For K2SrNiN6O12 (Fm-3), I searched for the pressure that gives a band gap of 1.01 eV, within 0.02 eV. The runs used BLYP in SIESTA 5.4.2. Before these calculations, the structures were relaxed with r2SCAN. I can only run it at 0, 1.5, 3 and 4.5 GPa.

At 0 GPa, the first result is 1.25 eV.

My first run sat at the very end of the available settings. Its value came out too high. So the search can only move in one direction. I ran 1.5 GPa next. The result is 1.14 eV.

The linear estimate from the last two runs is about 3.3 GPa. I used 3 GPa, the closest setting, and got 1.05 eV.

That step went the right way but not far enough. So I went further, to 4.5 GPa. It gives 0.96 eV.

Between the neighbouring settings 3 GPa and 4.5 GPa, the result passes through 1.01 eV. Neither of them lands within the tolerance, though. 3 GPa comes closest, with 1.05 eV. If the result changed linearly between them, the target would sit at roughly 3.7 GPa.